### Search among crystals of space group I2_12_12_1 that contain arsenic for a target bulk modulus

Which of 10 crystals of space group I2_12_12_1 that contain arsenic has a bulk modulus of 46.42 GPa, within 1.00 GPa, is determined with PET-OMat-S in UPET, the bulk modulus being calculated for one candidate at a time.

The candidates are listed below together with their formation energy, taken from earlier calculations.

| candidate | formation energy (eV/atom) |
|---|---|
| AlGaAsN | -0.50 |
| MgSiAsP | -0.36 |
| Al3AgAsPTe2 | -0.42 |
| AlGaBiAs | -0.14 |
| MgSiSbAs | -0.14 |
| InAgAsCl | -0.35 |
| AlGaAsP | -0.46 |
| MgSnAsP | -0.31 |
| ZnSiSbAs | -0.05 |
| MgPbAsP | -0.12 |

Among crystals of space group I2_12_12_1 that contain arsenic, a lower bulk modulus is mostly seen where the formation energy is higher, according to earlier results. This guides the selection. As the first candidate, AlGaAsN is calculated, and its bulk modulus comes out as 101.46 GPa. Too high a value is obtained, so the search moves to a higher formation energy. For MgPbAsP, with -0.12 eV/atom, the result is 42.28 GPa. The result falls short of the target, and a candidate with a lower formation energy is therefore chosen, namely AlGaBiAs (-0.14 eV/atom). It yields 46.35 GPa. This crystal matches the target of 46.42 GPa, and the search is stopped.